Candidates: 13 crystals of space group Fm-3m. The density of each is calculated in turn with PBEsol in the unnamed plane-wave code until one reaches 3.57 g/cm³ within 0.09 g/cm³. The mean atomic mass of each candidate is already known and is listed below.

<table>
<tr><th>candidate</th><th>mean atomic mass (u)</th></tr>
<tr><td>HfMnF6</td><td>43.4</td></tr>
<tr><td>K3MoF6</td><td>32.7</td></tr>
<tr><td>Mg</td><td>24.3</td></tr>
<tr><td>WGe2</td><td>109.7</td></tr>
<tr><td>Mg2Sn</td><td>55.8</td></tr>
<tr><td>Cs2NaInH6</td><td>41.0</td></tr>
<tr><td>TiSi3</td><td>33.0</td></tr>
<tr><td>Cs2YAgCl6</td><td>67.5</td></tr>
<tr><td>Ca2FeH6</td><td>15.8</td></tr>
<tr><td>Rb3YF6</td><td>45.9</td></tr>
<tr><td>Rb2GeF6</td><td>39.7</td></tr>
<tr><td>Li3Bi</td><td>57.4</td></tr>
<tr><td>CsRb2MoF6</td><td>51.4</td></tr>
</table>

Earlier results for crystals of space group Fm-3m show that a higher mean atomic mass mostly goes with a higher density. This guides the choice among crystals of space group Fm-3m.

1. Ca2FeH6 is calculated first. Its density is 2.84 g/cm³.
2. The last value is too low. Moving to a higher mean atomic mass, the next candidate is Mg, with 24.3 u. It gives 1.47 g/cm³.
3. Against the rule of thumb, Mg moved the result away from the target. The mean atomic mass does not determine the outcome alone. The search goes on. Since the value falls short of the target, CsRb2MoF6 is chosen next for its higher mean atomic mass of 51.4 u. Result: 3.93 g/cm³.
4. A straight line through the last two results places the target at a mean atomic mass of about 47.4 u. Of the remaining candidates, Rb3YF6 is nearest, at 45.9 u, and gives 3.52 g/cm³.

This is the crystal sought, and the search ends.